SnPbSe2 (R-3m): finding the thickness of a film with (11-20) faces that gives the wanted minimum direct gap

Goal for SnPbSe2 (R-3m): find the thickness of a film with (11-20) faces that gives a minimum direct gap of 0.77 eV, to within 0.04 eV. Runs are done in VASP at the r2SCAN level. Calculations are limited to 4.3, 8.7, 13 and 17.3 Å.

First run at 13 Å: 0.95 eV.

Since the value is too high and the trend is unknown, a test run follows at 17.3 Å: 0.79 eV.

That is within the tolerance of the target, so the search stops here.